### Tuning the lattice parameter a of Al3Ga2Sb3As2 (Cm) by varying the share of Sb replaced by P

Using VASP with PBE, we search for the share of Sb replaced by P at which the lattice parameter a of Al3Ga2Sb3As2 (Cm) equals 22.160 Å within 0.080 Å. The runs are restricted to 0, 33.3, 66.7 and 100 %, and no other settings can be used.

At 100 %, the first calculation gives 20.575 Å. At the extreme setting the value is too low. With no setting further out to try, the search has to continue on the opposite side, and 66.7 % is the next candidate. Its result is 21.083 Å. Not far enough yet, so the next run goes further, to 33.3 %. The result is 21.681 Å. From a straight line through the two most recent points, the target lies near 7 %. At 0 %, the nearest available setting, the result is 22.208 Å. This result is close enough to the target, so no further runs are needed.